Finding the biaxial strain in the (001) plane that gives Mg7SiN6 (Ibam) its target strain normal to the plane

At which biaxial strain in the (001) plane does the strain normal to the plane of Mg7SiN6 (Ibam) hit 1.005 %, within 0.200 %? We find out by running MACE-MPA-0+D3(BJ) calculations in MACE. We can run the calculations at -1.6, -0.8, +0.8 and +1.6 % and at no other settings.

At +1.6 %, the first result is -1.643 %. So far the result is too low. We know that a crystal that is stretched in a plane usually gets thinner across it, so that points to -0.8 % as the next setting. It gives 0.894 %. Good enough: it is inside the tolerance band around 1.005 %, so no further runs are needed.